### Finding the strain along [001] under uniaxial stress that gives ZnCdO2 (P4/mmm) a chosen maximum zone-centre phonon frequency without LO shift

Our task is to find the strain along [001] under uniaxial stress for which the maximum zone-centre phonon frequency without LO shift of ZnCdO2 (P4/mmm) comes to 408.56 cm⁻¹, allowing a deviation of 2.00 cm⁻¹. The calculations are done with MACE-MPA-0 in MACE. Runs were not possible at arbitrary settings. We could use 0, +1.2, +2.4 and +3.6 % and no others.

We begin at 0 % and obtain 452.43 cm⁻¹.

With the starting setting at one extreme and its result too high, the remaining options all lay in one direction. Following that direction, +1.2 % was run next and gave 429.25 cm⁻¹.

The last two runs define a straight line, and it meets the target at about +2.3 %. Since +2.4 % is the nearest setting we can use, we run there and find 408.33 cm⁻¹.

This result meets the target within the tolerance, so we stopped the search at this point.